# Screening of crystals of space group R3m for a specified volume per atom

Which of 10 crystals of space group R3m comes to a volume per atom of 22.411 Å³, within 0.600 Å³, was determined through successive r2SCAN+rVV10 calculations in VASP 6.6.1, one candidate per run.

The candidates are listed below together with their known mean atomic masses.

| candidate | mean atomic mass (u) |
|---|---|
| MgZnO2 | 30 |
| GaAlSb2 | 85 |
| Al2PN | 25 |
| GeTe | 100 |
| NbSe2 | 84 |
| ZnGeN2 | 42 |
| CaTiO3 | 27 |
| Sn2C3 | 55 |
| YScN2 | 40 |
| GaInSe2 | 86 |

For crystals of space group R3m, earlier calculations indicate that the volume per atom is mostly larger where the mean atomic mass is higher. The search made use of this.

The first candidate is GaAlSb2, whose volume per atom comes out as 28.954 Å³.

Too high a value calls for a lower mean atomic mass, so Sn2C3, with 55 u, follows and gives 14.145 Å³.

Too low a value calls for a higher mean atomic mass, so NbSe2, with 84 u, follows and gives 22.243 Å³.

Its result meets the target of 22.411 Å³ within the tolerance, which identifies it as the crystal sought.